A crystal with a mean nearest-neighbour distance of 2.9278 Å, within 0.0300 Å, is sought among 9 crystals that contain hafnium. One candidate at a time is calculated with PET-OMat-S in UPET 0.3.1. The table gives the known mean atomic mass for every candidate.

```
candidate,structure,mean atomic mass (u)
ZrHf2SiO8,I-4m2,50.36
HfSiCN,R3m,58.15
ZrHfMoN3,P3m1,67.95
SrHfSb2,R-3m,127.41
Hf2Ti2CN3,R3m,63.34
HfMo2N3,P6_3/mmc,68.74
HfTi2CrN4,Cmmm,47.78
ZrHf2C3,P2/m,80.71
Hf3VO8,Pmmm,59.53
```

Among crystals that contain hafnium, a higher mean atomic mass mostly goes with a larger mean nearest-neighbour distance. This is known from earlier results. We use it to choose the next candidate. The first candidate is HfTi2CrN4, with a mean nearest-neighbour distance of 2.1257 Å. Since the value is too low, SrHfSb2 is taken next for its higher mean atomic mass of 127.41 u. The result is 3.0397 Å. This result is too high, so the next candidate should have a lower mean atomic mass. It is ZrHf2C3, with a mean atomic mass of 80.71 u, and gives 2.3281 Å. By the search rule and the results so far, the wanted crystal should have a mean atomic mass from 80.71 u to 127.41 u. Among the untried candidates, none has a mean atomic mass in this range. The search therefore ends here. The closest result is 3.0397 Å, obtained for SrHfSb2.